Among 15 crystals that contain nitrogen, find one with a minimum direct gap of 2.30 eV (tolerance 0.20 eV). Calculations: mBJ in VASP, one candidate per run. Geometries come from an earlier relaxation with PBE.

The table gives the mean atomic mass, known beforehand for all candidates.

| candidate | mean atomic mass (u) |
|---|---|
| AlN (wurtzite) | 20 |
| Li16Sb2N8O (R-3) | 18 |
| Ga3In2N5 (R3m) | 51 |
| Zn4SiGe3N8 (P1) | 39 |
| ScGaN2 (P3m1) | 36 |
| Si3Ge3N8 (Imm2) | 30 |
| Si2PbN4 (I-42d) | 46 |
| Al3BN4 (Pm) | 18 |
| Y2C2N4O (C2/c) | 30 |
| AlIn5N6 (R3) | 57 |
| Si3N4 (P6_3/m) | 20 |
| AlB5N6 (R3) | 14 |
| Ga3PN2 (Imm2) | 45 |
| InAlN2 (I-42d) | 42 |
| Sc5InN6 (Cmmm) | 35 |

The choice uses a trend from earlier results for crystals that contain nitrogen: where the mean atomic mass is higher, the minimum direct gap is mostly smaller.

AlN goes first and gives a minimum direct gap of 5.21 eV.

Above the target. A higher mean atomic mass is tried with Zn4SiGe3N8 (39 u), which gives 2.90 eV.

Linear estimate: the target sits at a mean atomic mass near 44 u. Of the remaining candidates, Ga3PN2 (45 u) is closest, giving 1.14 eV.

By a linear estimate the target needs a mean atomic mass of about 41 u. I ran InAlN2 (42 u), the nearest remaining, and got 2.29 eV.

2.29 eV for InAlN2 is close enough to 2.30 eV. That took four runs.